Zr3C2 (P6_3/mmc), mean nearest-neighbour distance. Want 2.270 Å, within 0.001 Å. Will scan pressure. PET-OMat-S calculations in UPET. Settings are limited to 0, 2, 4 and 8 GPa. Other values cannot be run.

Run 1, at 0 GPa, gives 2.277 Å. Value too high at this point. Pressure usually brings the atoms closer together, so we try 4 GPa next. The run gives 2.263 Å. From a straight line through the last two results: about 2.0 GPa. Nearest setting, 2 GPa, gives 2.270 Å. The result is within the tolerance. The search is finished after three runs.

Full list of runs, in sequence:

```
pressure (GPa)  mean nearest-neighbour distance (Å)
0                                             2.277
4                                             2.263
2                                             2.270
```